**Determination of the biaxial strain in its plane at which In2TeSe (single layer) attains a specified band gap**

The band gap of In2TeSe (single layer) is to be brought to 1.451 eV, within 0.010 eV, by adjusting the biaxial strain in its plane. Each run is an r2SCAN calculation in the unnamed plane-wave code. Runs can be performed only at 0, +0.75, +1.5 and +2.25 %.

At +2.25 %, the starting point, the result is 1.340 eV. The search began at the end of the range. That first value was too low. So the remaining settings all lie on one side. Next comes +0.75 %, which gives 1.565 eV. A linear estimate from the last two results places the target near +1.51 %. The closest setting that can be used is +1.5 %, which yields 1.449 eV. The result meets the target within the tolerance, and the search stops here, after three runs.